This record covers a search among 12 crystals that contain calcium for a bulk modulus of 50.29 GPa within 4.00 GPa. The bulk modulus of each candidate was calculated individually, using PBEsol in the unnamed plane-wave code.

Earlier calculations had given the following values of mean nearest-neighbour distance for the candidates.

| candidate | structure | mean nearest-neighbour distance (Å) |
|---|---|---|
| Ba2Ca3As2O2 | I4/mmm | 2.679 |
| Ca2SiGeN4 | I-4 | 1.934 |
| SrCaTe2 | P4/mmm | 3.230 |
| Sr2CaF6 | Immm | 2.399 |
| Ca2Cr2O5 | P4/mmm | 2.036 |
| Ca2Mg4Te5S | C2/m | 2.885 |
| Ca3SiSe | Imma | 2.824 |
| Ca4In4Sb3As | R3m | 2.910 |
| SrCaHfTiO6 | Pmm2 | 2.030 |
| CaCu2SnSe3S | Cm | 2.403 |
| CaCuAuSn2 | P2/m | 2.735 |
| SrCaSbI | P4/mmm | 3.163 |

Previous results for crystals that contain calcium had shown that a larger mean nearest-neighbour distance was mostly accompanied by a lower bulk modulus, and the next pick was based on this.

The first candidate was CaCu2SnSe3S, with a bulk modulus of 56.69 GPa.

The value was above the target. Ba2Ca3As2O2 followed, with a larger mean nearest-neighbour distance of 2.679 Å, and yielded 48.47 GPa.

The requirement was met, and no further crystals were examined.